Density screening of crystals that contain silicon

We calculate the density of 11 crystals that contain silicon one by one with PBE+U in VASP 6.6.1 until one lands within 0.10 g/cm³ of 5.68 g/cm³.

The table below lists the known mean atomic mass of each candidate.

| candidate | structure | mean atomic mass (u) |
|---|---|---|
| WSi3O8 | Cmmm | 33.01 |
| SiO2 | P4_2/mnm | 20.03 |
| Si2GeSnO8 | P-4m2 | 31.29 |
| TiSiO4 | Pmn2_1 | 23.32 |
| SiGeO4 | F-43m | 27.45 |
| Mg2SiGeO6 | R3 | 24.53 |
| SnSiO4 | Pmn2_1 | 35.13 |
| TiSi2SnO8 | Pm | 29.23 |
| Mg2ZrSiO6 | R3 | 26.39 |
| Mg2TiSiO6 | R3 | 22.06 |
| HfZn2SiO6 | R3 | 43.33 |

For crystals that contain silicon, earlier results link a higher mean atomic mass to a higher density in most cases, and the search follows this trend.

1. Starting with HfZn2SiO6, we obtain 7.02 g/cm³.
2. Above target. Next comes SnSiO4, with a lower mean atomic mass (35.13 u), and the result is 5.70 g/cm³.

This crystal fits the target of 5.68 g/cm³, and the search stops here.